Searching crystals that contain rhodium for a given mean nearest-neighbour distance

The task is to pick, from 12 crystals that contain rhodium, a crystal whose mean nearest-neighbour distance is 2.7327 Å, within 0.0100 Å. The mean nearest-neighbour distance is computed with r2SCAN in the unnamed code, one candidate after another.

Here is the mean atomic mass of every candidate, which is already available.

| candidate | structure | mean atomic mass (u) |
|---|---|---|
| LaGa3Rh | I4mm | 90.20 |
| LiIn2Rh | Heusler | 84.87 |
| LaRhO3 | R-3c | 57.96 |
| RhSi | Pnma | 65.50 |
| GaRh5P | P4/mmm | 87.89 |
| Al2RhMo | P4/mmm | 63.21 |
| PtRhSi | half-Heusler | 108.69 |
| TaPd3Rh5 | Imm2 | 112.75 |
| RhRu | P3m1 | 101.99 |
| Ti2TaPt3Rh6 | Pmm2 | 123.28 |
| Pt2Rh | I4/mmm | 164.36 |
| Al4Ni3Rh | P4/mmm | 48.36 |

Among crystals that contain rhodium, the earlier results show a trend: a higher mean atomic mass mostly comes with a larger mean nearest-neighbour distance. This tells us where to look.

1. I started with LaGa3Rh, whose mean nearest-neighbour distance comes out as 2.6172 Å.
2. Since the result is too low, I moved to a crystal with a higher mean atomic mass, namely TaPd3Rh5 (112.75 u), which gives 2.6971 Å.
3. The linear estimate from the last two results is a mean atomic mass of roughly 122.80 u. Ti2TaPt3Rh6, with 123.28 u, is the closest of those left, and its result is 2.7023 Å.
4. Too low, so the next choice is Pt2Rh, whose mean atomic mass is higher at 164.36 u. The result is 2.7286 Å.

That does it: Pt2Rh gives 2.7286 Å, close enough to 2.7327 Å. The search took four runs.